Which pressure gives Li4GeCO6 (C2) a volume per atom of 8.55 Å³, to within 0.07 Å³? Calculations with r2SCAN in VASP 6.6.1 are used to find out. Consider only 0, 8, 12 and 16 GPa, since runs at any other setting are not possible here.

The run at 0 GPa returns 9.70 Å³. The value so far is too high. Since pressure lowers the volume per atom, the next setting is 8 GPa. It gives 8.80 Å³. A straight line through the last two runs reaches the target at about 10.2 GPa. The nearest available setting is 12 GPa, which gives 8.51 Å³. Since this agrees with the target 8.55 Å³ within the tolerance, the search stops here.